# Finding a chosen transverse speed of sound among crystals that contain oxygen

The target is a transverse speed of sound of 4.10 km/s, within 0.05 km/s. There are 8 crystals that contain oxygen to choose from. Candidates are calculated one by one, using r2SCAN in the unnamed plane-wave code.

Each candidate comes with a known mean atomic mass. The values are listed here.

| candidate | mean atomic mass (u) |
|---|---|
| Zn2CdO3 (P6_3mc) | 49 |
| Lu3AlO6 (R-3) | 65 |
| La4Zr3HfO14 (R-3m) | 56 |
| ScGaO3 (P6_3cm) | 33 |
| CdTiO3 (R3c) | 42 |
| LuGaO3 (P6_3cm) | 59 |
| Sr2Ti2O5 (P4/mmm) | 39 |
| Mg2NbO3 (P-3m1) | 32 |

Among crystals that contain oxygen, a higher mean atomic mass mostly goes with a lower transverse speed of sound. Earlier results show this. We use it to pick the next candidate. The search begins with Lu3AlO6. The transverse speed of sound is 3.04 km/s. That is too low. So the next crystal should have a lower mean atomic mass. The choice is Zn2CdO3, with a mean atomic mass of 49 u. It gives 2.17 km/s. The result for Zn2CdO3 moved away from the target. This goes against the rule of thumb. So the mean atomic mass is not all that counts. The search goes on. As the result is too low, the search moves to a lower mean atomic mass, choosing Mg2NbO3 (32 u). This gives 4.98 km/s. A straight line through the last two results puts the target at a mean atomic mass of about 37 u. Among the crystals left, Sr2Ti2O5 comes nearest, at 39 u. It gives 4.13 km/s. The search ends here. This crystal is the one sought.